Which of the films with (110) faces has the wanted electron affinity?

This example searches 10 films with (110) faces for an electron affinity of 4.85 eV, within 0.20 eV. Using VASP 6.6.1 with r2SCAN, we calculate the candidates one by one. Before these calculations, the structures had been relaxed with another method, PBE. The following table shows the band gap of the candidates, as found in earlier calculations.

\begin{tabular}{lrrr}
\hline
candidate & crystal structure & film & band gap (eV) \\
\hline
KBH4(110) & F-43m & 4.7 Å & 6.3 \\
CdBiS2Br(110) & C2/m & 7.8 Å & 2.3 \\
CaO(110) & rock salt & 6.8 Å & 2.7 \\
HgSe(110) & zinc blende & 19.9 Å & 0.2 \\
TiSnS4(110) & Imma & 7.6 Å & 0.8 \\
Rb2BrCl(110) & P4/mmm & 11.6 Å & 4.6 \\
V2Mn2O7(110) & C2/m & 5.1 Å & 1.6 \\
CsRbClF(110) & P4mm & 9.5 Å & 5.2 \\
CaV2O6(110) & C2/m & 10.4 Å & 2.8 \\
CdS(110) & zinc blende & 16.7 Å & 1.8 \\
\hline
\end{tabular}

For films with (110) faces, a larger band gap has mostly gone together with a smaller electron affinity in earlier results. We use this to decide which candidate to try. The search starts with CaO(110), which gives 1.13 eV. As the value falls short of the target, a crystal with a smaller band gap is chosen next. This is HgSe(110), at 0.2 eV, and the result is 5.35 eV. Joining the last two results with a straight line points to a band gap near 0.5 eV. The closest remaining candidate is TiSnS4(110), at 0.8 eV, which yields 5.60 eV. The rule of thumb does not hold for TiSnS4(110), whose result lies further from the target. Clearly more than the band gap counts here, and we continue. Since the result is too high, the next candidate has a larger band gap: V2Mn2O7(110), at 1.6 eV, giving 4.90 eV. This crystal therefore meets the target, and the search stops after four runs.